# Screening of crystals that contain germanium for a chosen band gap

The task was to identify, among 12 crystals that contain germanium, a crystal with a band gap of 2.00 eV ± 0.08 eV. I calculated candidates one by one using WC in PySCF 2.15.1. Before these calculations, I relaxed all structures with PBE. I list the candidates with their mean atomic mass, which was available before the search.

| candidate | structure | mean atomic mass (u) |
|---|---|---|
| HfGeO4 | Cmmm | 52.5 |
| SiGe2Pb | P-4m2 | 95.1 |
| Si3GeO8 | C2 | 23.7 |
| SiGe2Sn | P3m1 | 73.0 |
| Zr2GeO6 | P-3m1 | 39.0 |
| SiGe2Pb | P3m1 | 95.1 |
| Si3Ge4Sn | P-43m | 61.7 |
| GeC | zinc blende | 42.3 |
| SiGe | wurtzite | 50.4 |
| CsGeCl3 | R3m | 62.4 |
| SiGe | Pmm2 | 50.4 |
| SiGe4Sn3 | P-43m | 84.3 |

Earlier results for crystals that contain germanium link the two properties: a higher mean atomic mass mostly means a smaller band gap. I pick the candidate accordingly.

My first calculation was for SiGe2Sn. It gave 0.00 eV.

Since the value falls short of the target, I took Zr2GeO6, whose mean atomic mass is lower at 39.0 u. The result was 1.97 eV.

That matches the target of 2.00 eV within the tolerance, so this is the crystal I was after.